The search described below seeks the biaxial strain in the (0001) plane at which ZrTiN2 (R-3m) has a volume per atom of 10.560 Å³, within 0.020 Å³, with every run done with PBEsol in Quantum ESPRESSO 7.5. Runs are available at -1.6, -0.8, 0, +0.8 and +1.6 % and at no other settings, which means the setting in question can only be one of these.

The search begins at +0.8 %, where the result is 10.651 Å³. It is known that stretching a crystal usually gives it more volume. With the current value too high, this pointed the search toward 0 %, and the run there gave 10.551 Å³.

That is close enough to 10.560 Å³ to fall within the tolerance, and no further runs were needed. Interpolated between the runs, the setting for exactly 10.560 Å³ comes to about +0.072 %.